To find the biaxial strain in the (001) plane at which Mg4ZnCdO6 (Pm) has a band gap of 2.50 eV (within 0.01 eV), I ran a series of PBE+D3(BJ) calculations in VASP. The geometries used here come from an earlier relaxation with r2SCAN. No settings other than -1, -0.5, 0, +0.5 and +1 % can be used for the runs.

At −1 %, the calculation gives 2.55 eV. An extreme setting was used first, and the value it produced is too high. The remaining options are all on one side, so the next run is at −0.5 %, with the result 2.53 eV.

That moved toward the target without reaching it. Continuing in the same direction to +0.5 % gave 2.47 eV. A straight line through the last two runs reaches the target at about 0.00 %. The nearest available setting is 0 %, which gave 2.50 eV. The result is within the tolerance, which ends the search after four runs.